We have 10 crystals of three elements and want one with a band gap of 0.839 eV, give or take 0.040 eV. Each candidate gets its own HSE06+D3(BJ)-ATM calculation in the unnamed plane-wave code. Before these calculations, PBE+D3(BJ) relaxes the crystal structures. The following table gives the known mean atomic mass of each candidate.

| candidate | mean atomic mass (u) |
|---|---|
| CaTe3N (R-3) | 87 |
| ZnSnO2 (P4mm) | 54 |
| Ga4Te3S (P3m1) | 87 |
| Nb2Br3Cl5 (P1) | 60 |
| Nb2Br5Cl3 (Cm) | 69 |
| W4MoS10 (Cm) | 77 |
| AlB3As4 (Imm2) | 45 |
| Nb2Br7Cl (Cm) | 78 |
| BiSbS3 (R3m) | 85 |
| GaIn3S4 (Pm) | 68 |

Earlier results for crystals of three elements show that those with a higher mean atomic mass mostly have a smaller band gap. This trend guides the choice of candidates.

Nb2Br5Cl3 goes first, with a band gap of 1.785 eV.

To bring the value down, we try CaTe3N, with a mean atomic mass of 87 u, which is higher. It returns 0.000 eV.

On a straight line, the target sits at a mean atomic mass around 79 u. We pick Nb2Br7Cl, whose mean atomic mass of 78 u comes closest, and obtain 1.754 eV.

A straight line through the last two results puts the target at a mean atomic mass of about 83 u. Of the remaining candidates, BiSbS3 comes nearest with 85 u, and it gives 0.826 eV.

The result meets the target of 0.839 eV, so this crystal is the answer.